We want to find which of 8 crystals that contain aluminium has a formation energy of −0.492 eV/atom, within 0.030 eV/atom. We calculate the formation energy for one candidate at a time with PBEsol in the unnamed code. The following table shows the mean nearest-neighbour distance of the candidates, which earlier calculations provide.

\begin{tabular}{lrr}
\hline
candidate & structure & mean nearest-neighbour distance (Å) \\
\hline
AlGa3In2N6 & P1 & 1.960 \\
Al2GaInN4 & Pmm2 & 1.938 \\
Zn2AlAgS4 & I-42m & 2.307 \\
Ti3TaAl2N2 & P3m1 & 2.260 \\
Al5Cu & Pmmm & 2.714 \\
LaLuAl2O6 & P-3m1 & 1.939 \\
LuAl3 & P6\_3/mmc & 2.826 \\
AlNi2 & P-3m1 & 2.397 \\
\hline
\end{tabular}

Earlier results for crystals that contain aluminium show that those with a larger mean nearest-neighbour distance mostly have a higher formation energy. I use this to guide the choice. We begin the search with Al2GaInN4. Its formation energy comes out as −0.832 eV/atom. With the result below the target, we turn to a larger mean nearest-neighbour distance. The candidate AlGa3In2N6 has a mean nearest-neighbour distance of 1.960 Å and gives −0.527 eV/atom. To raise the result, we look for a crystal with a larger mean nearest-neighbour distance. Ti3TaAl2N2, at 2.260 Å, gives −1.171 eV/atom. For Ti3TaAl2N2, the result departs from the target, which the rule of thumb does not predict. Other factors besides the mean nearest-neighbour distance play a role, so we continue. Because the result is too low, we move to a larger mean nearest-neighbour distance and choose AlNi2 (2.397 Å). Its result is −0.509 eV/atom. This matches −0.492 eV/atom within the tolerance, so the search ends here after four runs.